We search 9 crystals of space group P3m1 for one with a maximum zone-centre phonon frequency without LO shift of 143.30 cm⁻¹, within 20.00 cm⁻¹, computing candidates one by one with MACE-MPA-0 in MACE 0.3.16. From earlier calculations, the mean nearest-neighbour distance of every candidate is already known:

| candidate | mean nearest-neighbour distance (Å) |
|---|---|
| HfTaNbC3 | 2.252 |
| Hf3V3C4 | 2.136 |
| Y3Sc2AlN6 | 2.301 |
| GaCuPtAs | 2.562 |
| Sc3In3B2N8 | 1.918 |
| Ge7Pb | 2.512 |
| Re7W3 | 2.736 |
| Al3SbAs2 | 2.502 |
| HfCr2WN4 | 2.114 |

Earlier results for crystals of space group P3m1 show that those with a larger mean nearest-neighbour distance mostly have a lower maximum zone-centre phonon frequency without LO shift. This guides the choice of candidates.

The first candidate is GaCuPtAs, with a maximum zone-centre phonon frequency without LO shift of 210.48 cm⁻¹. With the result too high, we turn to Re7W3, which has a larger mean nearest-neighbour distance (2.736 Å). Result: 157.26 cm⁻¹. This crystal is the one sought, so the search ends after two runs.